# Search among films that contain chromium for a target surface energy

Target: a surface energy of 1.71 J/m², within 0.05 J/m². Candidates: 10 films that contain chromium. Method: SevenNet-l3i5 in SevenNet 0.13.0, one candidate per run.

Values of mean nearest-neighbour distance for each candidate, from earlier calculations, are listed below.

```
candidate         crystal structure   film  mean nearest-neighbour distance (Å)
TiCrC2(11-20)                  R-3m  4.4 Å                               2.0145
CrWB2(010)                     Amm2  9.1 Å                               1.9864
CrSi2(110)                   I4/mmm  6.5 Å                               2.4434
CrB4(110)                      Immm  7.3 Å                               1.7687
CrAlMo(110)                    I4mm  4.4 Å                               2.4698
CrMo3C2N2(11-20)              P-6m2  7.1 Å                               2.0364
Cr2C(10-10)                   P-3m1  9.7 Å                               1.9487
Nb2Cr2CN(110)                  P4mm  6.4 Å                               2.0174
CrW2MoN4(010)                    Cm  7.1 Å                               2.0334
CrCuS2(11-20)                   R3m  3.5 Å                               2.2576
```

The selection uses a trend from earlier results for films that contain chromium: where the mean nearest-neighbour distance is larger, the surface energy is mostly lower.

The first candidate is CrMo3C2N2(11-20). Its surface energy comes out as 2.57 J/m².

Too high. Moving to a larger mean nearest-neighbour distance, the next run is CrSi2(110) (mean nearest-neighbour distance 2.4434 Å), with a result of 1.71 J/m².

This crystal is the one sought, and the search ends.